Calculations with PBE in GPAW 26.7.0 are used to search 9 crystals that contain silicon for one with a Fermi velocity of 9.588 ×10⁵ m/s, within 0.060 ×10⁵ m/s. Only one candidate is calculated at a time. The geometries were taken from an earlier relaxation carried out with r2SCAN.

The mean atomic mass of each candidate is already known and is listed below.

```
candidate           mean atomic mass (u)
TaWSiC (Pmm2)                      101.2
TaNbSi2 (P-6m2)                     82.5
TiNbSiC (R3m)                       45.2
ZrMoSi2 (Pmm2)                      60.8
TiVSi2 (Pmm2)                       38.7
ZrTiSiGe (Pmmm)                     60.0
ZrMoSiGe (Pmmm)                     72.0
PtSi (zinc blende)                 111.6
HfTaSi2 (R-3m)                     103.9
```

Among crystals that contain silicon, a higher mean atomic mass has mostly been found to go with a higher Fermi velocity. The choice of candidates is guided accordingly.

For TiVSi2, taken first, the Fermi velocity comes out as 4.457 ×10⁵ m/s. A value below the target calls for a crystal with a higher mean atomic mass. The choice falls on PtSi (111.6 u), which yields 9.558 ×10⁵ m/s. This crystal is therefore the one sought, and the search is ended.